Sought is the biaxial strain in the (0001) plane at which VN (wurtzite) has a density of 5.004 g/cm³, within 0.004 g/cm³. Calculations with optB88-vdW in VASP are used. The settings available for runs are limited to 0, +0.5, +1 and +1.5 %.

At 0 %, a value of 5.035 g/cm³ is obtained.
It is known that stretching a crystal usually lowers its density. With the current value too high, +1 % was therefore chosen next, and 4.976 g/cm³ was obtained.
A linear estimate from the last two runs puts the target near +0.53 %. At +0.5 %, the closest setting available, 5.005 g/cm³ is obtained.
With this, 5.004 g/cm³ is matched within the tolerance after three runs, and the search is closed.